Search over share of Hf replaced by Zr for the wanted volume per atom of HfO2 (P2_1/c)

This part of the work searches over share of Hf replaced by Zr for HfO2 (P2_1/c) until its volume per atom matches 11.469 Å³ to within 0.008 Å³, using PBEsol calculations in the unnamed code. Runs are only possible at 0, 25, 50 and 75 %.

Starting from 0 %, we get 11.424 Å³. A value that is too low from the very end of the range narrows things down to one side. Our next run therefore used 25 %, and it returned 11.474 Å³. This is close enough to the target of 11.469 Å³, and we stop after two runs. For exactly 11.469 Å³, interpolation between the runs gives a setting of about 22.5 %.